**Which of the crystals that contain arsenic reaches a target effective electron mass**

We search 12 crystals that contain arsenic for one with an effective electron mass of 0.041 mₑ within 0.010 mₑ, calculating the effective electron mass with r2SCAN in VASP 6.6.1 for one candidate at a time. Earlier calculations report the band gap of all candidates, and the table below summarises these values.

```
candidate            band gap (eV)
AlGa2As3 (P3m1)              1.238
Mg2Ge2Sb3As (C2)             0.711
AlIn2As2P (I-4m2)            1.121
CaAlAsO (P6_3mc)             2.530
Y2Mg3As4 (P-43m)             1.619
MgCdGe2As4 (I-4)             0.705
In2CdSnAs2P2 (Fmm2)          0.446
Sc3AlGa4As8 (Pm)             1.101
Na4ZnAsP (R3m)               1.180
Mg4As2S (P-6m2)              1.074
Al5Sb2As2P (R3m)             0.750
Al4In2As5P (Pm)              1.646
```

The choice follows a trend from earlier results for crystals that contain arsenic: those with a larger band gap mostly show a larger effective electron mass. The first candidate, Sc3AlGa4As8, gives 0.100 mₑ. This is too high, so we turn to a crystal with a smaller band gap: Al5Sb2As2P, with 0.750 eV, gives 0.355 mₑ. The calculation for Al5Sb2As2P runs against the rule of thumb and moves away from the target, so factors besides band gap play a role. We continue. Being above the target, this points to a crystal with a smaller band gap, and MgCdGe2As4, at 0.705 eV, yields 0.061 mₑ. The value exceeds the target, and we choose In2CdSnAs2P2, whose band gap is smaller at 0.446 eV. It gives 0.035 mₑ. The result identifies this crystal as the one sought.